Finding a crystal with a given band gap among crystals of three elements

Of 12 crystals of three elements, which reaches a band gap of 1.072 eV (tolerance 0.100 eV)? Each candidate is calculated in turn with MS2 in GPAW 26.7.0. The structures used here were first relaxed with PBEsol. Candidates with their known mean atomic mass:

| candidate | mean atomic mass (u) |
|---|---|
| In3IBr2 (P-6m2) | 105.19 |
| Hg2SeS (R3m) | 128.05 |
| LiZnN (half-Heusler) | 28.78 |
| K5AuP2 (P6_3/mmc) | 56.80 |
| GaPt2W (Heusler) | 160.93 |
| Mg2AsI (R3m) | 62.61 |
| Ga2HgSe4 (I-4) | 93.70 |
| HfVRe (Imma) | 138.55 |
| GaIn2P3 (P3m1) | 65.38 |
| NaSbO2 (P4mm) | 44.19 |
| K2SnCl6 (Fm-3m) | 45.51 |
| GaAlN2 (P3m1) | 31.18 |

The choice of candidate relies on earlier results for crystals of three elements, in which a higher mean atomic mass mostly came with a smaller band gap.

For Mg2AsI, calculated first, the result is 1.329 eV.

The result is too high. The next candidate is GaIn2P3, with a higher mean atomic mass of 65.38 u. It gives 1.038 eV.

The target was 1.072 eV, and this crystal meets it. Search stopped after two runs.